Task: among 16 crystals of space group C2, find one with a longitudinal speed of sound of 6.768 km/s, within 0.200 km/s. Method: SevenNet-0. Program: SevenNet. One candidate per run.

For each candidate, earlier calculations provide the mean nearest-neighbour distance. These values are listed below.

| candidate | mean nearest-neighbour distance (Å) |
|---|---|
| Na3Li2ReO6 | 2.038 |
| Si3Sn3N8 | 1.815 |
| Si3Ge3N8 | 1.772 |
| CdSi2SnO7 | 1.732 |
| CoRu4Mo3 | 2.489 |
| MgGa2Te2Se2 | 2.540 |
| Si3SnO8 | 1.655 |
| Ga2CuAgTe2Se2 | 2.535 |
| CdSi2GeO7 | 1.715 |
| Li2Ga2Se3S | 2.404 |
| Rb4Ni3Pd3S8 | 2.520 |
| LaLuTa2O8 | 1.984 |
| LaLuSi2O7 | 1.760 |
| CdSi2PbO7 | 1.746 |
| LiTaNbAgO6 | 2.024 |
| GeSn3F8 | 2.073 |

Earlier results for crystals of space group C2 show a trend. Those with a larger mean nearest-neighbour distance mostly have a lower longitudinal speed of sound. This guides the choice of candidates.

The search starts with Li2Ga2Se3S. Result: 3.806 km/s. The result is too low. Next is a crystal with a smaller mean nearest-neighbour distance: Si3Sn3N8, with 1.815 Å. It gives 6.765 km/s. The result is within the tolerance. This crystal is the answer. The search took two runs.